### Target band gap for ZnGeN2 (Pna2_1): search over thickness of a film with (100) faces

The aim is to find the thickness of a film with (100) faces at which the band gap of ZnGeN2 (Pna2_1) reaches 1.049 eV, within 0.010 eV. This is determined by calculations with PBEsol in VASP. Calculations are available only at the following settings: 5.4, 8.2, 10.9 and 13.6 Å.

At 5.4 Å, the first run yields 1.501 eV. The first run used the extreme setting at one end of the available range, and its value was already too high. Only settings on one side of it could therefore bring the value down, and the next run used 8.2 Å, which gave 1.104 eV. Moving further in the same direction, the next run at 10.9 Å gives 1.047 eV, since the last step was not sufficient. This lies within the tolerance of the target value, and the search ends here.